### Hunting through crystals of space group P4mm that contain copper for a target transverse speed of sound

My aim was a crystal with a transverse speed of sound of 2.92 km/s, within 0.04 km/s, chosen from 12 crystals of space group P4mm that contain copper. I calculated each candidate's transverse speed of sound in turn with MACE-MPA-0 in MACE. Here is the mean atomic mass of each candidate, known in advance:

```
candidate     mean atomic mass (u)
TiAlCu2                       50.5
InCu9SnSb                     77.3
MnCu3Sb2                      81.5
CoCuPtMo9                     98.4
TiAlCuAg                      61.6
CoNiCu2                       61.2
Co2CuAg                       72.3
Ti3Ta2CuRh4                   98.1
BaSrCuTeO2                    74.7
CeCu2BiSe2O2                  83.3
Ti3Ta2CuRu4                   97.3
TiAlCuRh                      60.3
```

To pick the next candidate, I leaned on a pattern seen in earlier results for crystals of space group P4mm that contain copper: where the mean atomic mass is higher, the transverse speed of sound is mostly lower.

The first candidate is CoCuPtMo9, and its transverse speed of sound comes out as 2.06 km/s. That is too low, so next comes a crystal with a lower mean atomic mass: TiAlCuAg, with 61.6 u. It gives 2.72 km/s. Since the value is too low, I chose TiAlCu2, with a mean atomic mass of 50.5 u, which is lower. The result is 2.92 km/s. This is the crystal I was looking for, and the search ends after three runs.